Here we search for one setting. What biaxial strain in the (001) plane brings the density of KLaSn2O6 (I-42m) to 6.46 g/cm³? We accept any result within 0.01 g/cm³. The runs use SIESTA with PBEsol+D3. Runs are possible at -2.25, -1.5, -0.75 and 0 %, and at no other setting.

Our starting point is 0 %. There the value is 6.34 g/cm³. We are too low at the moment. Recall that stretching a crystal usually lowers its density. This points us to -0.75 %, which gives 6.40 g/cm³.

Fit a straight line to the last two points. The target falls at roughly -1.50 %. So we run at -1.5 %, the nearest setting. We get 6.46 g/cm³. This is close enough to the target of 6.46 g/cm³. We stop here.